Task: which of 10 crystals of space group R3m has a Young's modulus of 295.51 GPa, within 3.00 GPa? We calculate the Young's modulus with PBE in VASP, one candidate at a time. For each candidate, the mean nearest-neighbour distance is known from earlier work. Here are the values.

| candidate | mean nearest-neighbour distance (Å) |
|---|---|
| AlGa2In2P5 | 2.4271 |
| ZnHgSeS | 2.4465 |
| Na3LiBrCl3 | 2.5505 |
| Al3InSbAs3 | 2.5498 |
| Al2Ga2SbAs3 | 2.5066 |
| Si6SnPb | 2.4660 |
| WSiC2 | 1.9393 |
| CuAgBr2 | 2.5327 |
| AlCuSeS | 2.2854 |
| CsLaNF | 2.6776 |

Earlier results for crystals of space group R3m show a pattern. Those with a larger mean nearest-neighbour distance mostly have a lower Young's modulus. This guides our choice.

The search begins with AlGa2In2P5, which gives 100.41 GPa. The result is too low. Next comes a crystal with a smaller mean nearest-neighbour distance. We take WSiC2 (1.9393 Å) and get 294.88 GPa. This matches the target of 295.51 GPa. The search ends here.